# Target minimum direct gap among films that contain aluminium

Target: minimum direct gap of 1.37 eV (tolerance 0.04 eV). Candidates: 10 films that contain aluminium. Method: LDA, CP2K, one candidate per run.

Values of the mean nearest-neighbour distance, known from earlier calculations, are:

```
candidate,crystal structure,film,mean nearest-neighbour distance (Å)
AlInAs2(11-20),P3m1,6.2 Å,2.471
AlGa2As3(010),Imm2,18.1 Å,2.423
AlAgSe2(110),I-42d,6.3 Å,2.390
Sc2Al5Ga3N10(11-20),–,"8 Å, Sc at the surface",1.872
Y2Al4Ga3N9(010),–,"14 Å, Y at the surface",1.920
GaAlN2(11-20),P3m1,7.9 Å,1.844
VAlO4(100),I-4m2,5.5 Å,1.750
AlGaInN3(100),P2_1,9.8 Å,1.892
Al2Ge2O7(001),C2/c,4.6 Å,1.679
AlGa4Sb5(100),Imm2,4.3 Å,2.578
```

Among films that contain aluminium, a larger mean nearest-neighbour distance has mostly gone with a smaller minimum direct gap in earlier results, and the search uses this. First calculated: Sc2Al5Ga3N10(11-20), with a minimum direct gap of 2.33 eV. The result exceeds the target. The next choice, AlAgSe2(110), has a larger mean nearest-neighbour distance of 2.390 Å and gives 1.36 eV. The result matches 1.37 eV, so this crystal is the one sought. The search ends after two runs.